Which of these 12 crystals of space group R3m that contain carbon has a maximum zone-centre phonon frequency without LO shift of 807.39 cm⁻¹, within 8.00 cm⁻¹? We calculate the maximum zone-centre phonon frequency without LO shift with PET-OMat-S in UPET 0.3.1, one candidate at a time.

The following table gives the mean nearest-neighbour distance for each candidate, as obtained in earlier calculations.

```
candidate  mean nearest-neighbour distance (Å)
Ti3VWC5                                 2.1444
Si3Sn2C3                                2.0688
Al4SiC2                                 2.1349
TaNbMoC2                                2.1609
Ge3C                                    2.1394
NbRuCN                                  2.0902
Ta2NbMoC4                               2.2178
NbSi3Ge3C                               2.1267
Ge3Pb3C2                                2.3159
HfNbSiC                                 2.3604
Hf2Ti2CN3                               2.1990
GeSnC12                                 1.6198
```

Earlier results for crystals of space group R3m that contain carbon suggest a trend: a larger mean nearest-neighbour distance usually comes with a lower maximum zone-centre phonon frequency without LO shift. The choice of candidates follows this trend. The first candidate is Hf2Ti2CN3, and its maximum zone-centre phonon frequency without LO shift comes out as 643.68 cm⁻¹. To bring the result up, we pick a crystal with a smaller mean nearest-neighbour distance, namely NbRuCN at 2.0902 Å. The calculation gives 683.53 cm⁻¹. Since we are below the target, we move to a smaller mean nearest-neighbour distance. The candidate is Si3Sn2C3 (2.0688 Å), and it gives 812.04 cm⁻¹. This crystal is the one we were looking for, since its result lies within the tolerance of the target.